Finding the strain along [001] under uniaxial stress that gives Ga3AlAs4 (Amm2) the wanted minimum direct gap

Task: find the strain along [001] under uniaxial stress at which the minimum direct gap of Ga3AlAs4 (Amm2) reaches 0.33 eV, within 0.01 eV. We answer this with PBE calculations in GPAW 26.7.0. Only the settings -4.5, -3, -1.5 and 0 % can be used for the runs.

We start at 0 %. The result is 0.44 eV. The first run used the setting at one end of the range, and its value is too high. Only settings on one side are left. The next run uses -3 %. It gives 0.38 eV.

A linear estimate from the last two runs gives about -5.5 %. The nearest setting available is -4.5 %. There we get 0.34 eV. The result at -4.5 % is 0.34 eV. This is close enough to 0.33 eV, so we stop here.

For reference, the table below lists the runs in the order in which they were carried out.

```
strain (%)	minimum direct gap (eV)
0	0.44
-3	0.38
-4.5	0.34
```